The task: find the biaxial strain in the (001) plane at which Si2GeO6 (C2) has a density of 3.05 g/cm³, to within 0.01 g/cm³. We compute with PBEsol in VASP 6.6.1. The set of possible settings consists of -2.4, -1.2, 0, +1.2 and +2.4 % and nothing in between.

The search begins at 0 %, which gives 3.17 g/cm³.

The current result is too high. We use the fact that stretching a crystal usually lowers its density and choose +1.2 % as the next setting. This run gives 3.11 g/cm³.

A linear estimate puts the target at about +2.4 %. The closest available setting is +2.4 %, which yields 3.05 g/cm³.

The result meets the target 3.05 g/cm³ within the tolerance, and we stop here after three runs.